Tuning ZrTaSiGe (Pmmm) to a chosen density by varying the pressure

For ZrTaSiGe (Pmmm), we look for the pressure at which the density comes to 9.086 g/cm³ within 0.040 g/cm³. All runs use PBE and are done in GPAW. Runs can be done at 0, 4, 8 and 12 GPa, but not at any setting in between or beyond.

Our starting point is 0 GPa, which gives 8.812 g/cm³.

Physics helps here: pressure raises the density. As the current value is too low, we move to 4 GPa. The result is 9.063 g/cm³. That falls close enough to 9.086 g/cm³, and the search is done.